Calculations with RPBE+D3(BJ) in GPAW 26.7.0, carried out for one candidate at a time, are used to find which of 10 crystals with the zinc-blende structure has a lattice parameter a of 5.29 Å within 0.05 Å.

The candidates and their previously known mean atomic mass are as follows.

```
candidate,mean atomic mass (u)
GaSb,95.74
BAs,42.87
BP,20.89
InAs,94.87
CdTe,120.00
AlAs,50.95
GaAs,72.32
GaP,50.35
HgS,116.33
CdS,72.23
```

Earlier calculations on crystals with the zinc-blende structure indicate that mean atomic mass and lattice parameter a mostly rise together: a higher mean atomic mass usually accompanies a larger lattice parameter a. The candidates are chosen accordingly.

For the first candidate, InAs, the calculation gives 5.89 Å. Since the result is too high, AlAs is chosen next for its lower mean atomic mass (50.95 u). Its calculation yields 5.51 Å. A linear estimate from the last two results puts the target near a mean atomic mass of 25.52 u. The nearest remaining candidate is BP, at 20.89 u, which yields 4.40 Å. By a linear estimate, the target corresponds to a mean atomic mass of about 44.99 u. BAs, whose mean atomic mass of 42.87 u is nearest among the remaining candidates, yields 4.63 Å. This is too low, so a crystal with a higher mean atomic mass is taken next: GaP, whose mean atomic mass is 50.35 u. It gives 5.35 Å. The search ended without a match. The results so far and the rule that guided the search place the wanted crystal at a mean atomic mass between 42.87 u and 50.35 u, but none of the untried candidates lies in that range. The closest result was that of GaP, at 5.35 Å.